### CdPb4Te5 (C2/m): choosing the pressure to reach a given lattice parameter c

To find the pressure that gives CdPb4Te5 (C2/m) a lattice parameter c of 10.735 Å within 0.020 Å, I ran a series of PBEsol calculations with VASP. I could run the calculations only at the following settings: 0, 1.5, 3, 4.5 and 6 GPa.

At 1.5 GPa, the first calculation yielded 10.877 Å. The last result was too high, and because pressure usually shortens the lattice parameters, the following run used 4.5 GPa. It returned 10.689 Å. With the target bracketed by 1.5 GPa and 4.5 GPa, I chose 3 GPa, which lies in between, and obtained 10.778 Å. The search ended without a match. The target of 10.735 Å falls between the results for the neighbouring settings 3 GPa and 4.5 GPa, but both lie outside the tolerance. I report 3 GPa as the closest, at 10.778 Å, and linear interpolation places the target near 3.7 GPa.